**Tuning the density of CaZrAl2O6 (R32) by pressure**

Calculations with MACE-MPA-0+D3(BJ) in MACE 0.3.16 are used to find the pressure at which CaZrAl2O6 (R32) attains a density of 4.745 g/cm³, to within 0.007 g/cm³. Runs can be carried out at 0, 1.5, 3 and 4.5 GPa, and at no other setting.

Starting at 0 GPa, the calculation returns 4.722 g/cm³. It is known that pressure raises the density. As the result so far is too low, the search moves to 1.5 GPa, where the value is 4.758 g/cm³. The search ends without a setting that satisfies the tolerance. The results for 0 GPa and 1.5 GPa, adjacent among the available settings, bracket the target of 4.745 g/cm³ without falling within the tolerance of it. The closest result is 4.758 g/cm³, obtained with 1.5 GPa. A straight line between the two results meets the target near 1.0 GPa.